### Finding the biaxial strain in its plane that gives GaTe (single layer) a target minimum direct gap

This search looks for the biaxial strain in its plane that brings the minimum direct gap of GaTe (single layer) to 1.55 eV, to within 0.02 eV, using PBE calculations in FLEUR MaX-R8.1. Calculations can be performed at 0, +0.8, +1.6 and +2.4 % only.

Starting at 0 %, the run returns 1.70 eV. With the first run at an end of the range and its value too high, only one direction is left to explore. The workflow continues with +1.6 %: 1.39 eV. The linear estimate from the last two runs is about +0.77 %. The run at +0.8 %, the closest available setting, gives 1.54 eV. That lies within the tolerance, which ends the search.